The aim is to find the thickness of a film with (110) faces at which GaP (zinc blende) has a minimum direct gap of 1.61 eV, to within 0.01 eV. Each run uses PBEsol in Quantum ESPRESSO 7.5. Calculations are available only at 3.8, 7.7, 11.5 and 15.4 Å.

Run one is made at 7.7 Å and gives 1.71 eV. Since the value is too high and one run cannot indicate the direction, 11.5 Å is tried next and gives 1.64 eV. The last step went the right way but not far enough. The next run, at 15.4 Å, gives 1.61 eV. At 15.4 Å, with 1.61 eV, the target of 1.61 eV is met after three runs.